At which biaxial strain in its plane does ZnCl2 (single layer) have an electron affinity of 3.196 eV, within 0.010 eV? To be answered by LDA calculations in CP2K. Runs are available only at -0.75, 0, +0.75 and +1.5 %.

Initial setting -0.75 %, result 3.006 eV. Result of the first run is below the target. That run already sat at the limit of the range, so the search can only move one way. +0.75 % gives 3.194 eV. This is within the tolerance around the target of 3.196 eV, so the search ends here after two runs.